For ScInN2 (P3m1), the biaxial strain in the (0001) plane is varied until the static permittivity is within 0.06 of 12.81. All runs use PBEsol in VASP. Calculations are available only at -1.5, -0.75, 0, +0.75 and +1.5 %.

The first run, at +1.5 %, gives 13.77. After the first run, at a boundary setting, the value exceeded the target. The search continues on the one remaining side with +0.75 %, which yields 13.36.

Fitting a straight line to the last two results puts the target near -0.26 %. The run at 0 %, the closest available setting, gives 13.04. A straight line through the last two runs reaches the target at about -0.54 %. The nearest available setting is -0.75 %, which gives 12.78. This value meets the target within the tolerance, and the search is finished after four runs.

Each run is given below, in the sequence in which it was carried out.

| strain (%) | static relative permittivity |
|---|---|
| 1.5 | 13.77 |
| 0.75 | 13.36 |
| 0 | 13.04 |
| -0.75 | 12.78 |